Search among 12 crystals of three elements for a band gap of 6.320 eV, tolerance 0.200 eV. Each candidate run separately with PBE0@PBE in GPAW. Crystal structures: relaxed with PBE first. The values here were calculated on those. Known mean atomic mass for each candidate:

```
candidate,mean atomic mass (u)
SiSnC2 (P6_3mc),43
GeSnO4 (Pnc2),43
ZnSnO3 (R-3),46
HfSnSe4 (I-4),102
LiZnF3 (Cmcm),26
Zr3HfO8 (Immm),48
Sr2NF (R-3m),52
CsSnI3 (P4/mbm),126
In2PbO4 (Cc),72
Mg3PbF8 (Pm-3m),36
KBiS2 (R-3m),78
Sb2Te2Se (Cm),116
```

Earlier results on crystals of three elements: as the mean atomic mass rises, the band gap mostly falls. A higher mean atomic mass usually means a smaller band gap. This guides which candidate to try.

First calculation, ZnSnO3: 3.803 eV.

Too low a result points to a lower mean atomic mass, and LiZnF3, at 26 u, is calculated next, yielding 7.620 eV.

Linear estimate for mean atomic mass: 33 u. Mg3PbF8 is closest among those left, with 36 u. Value 6.301 eV.

This crystal is the one we wanted. Search done after three runs.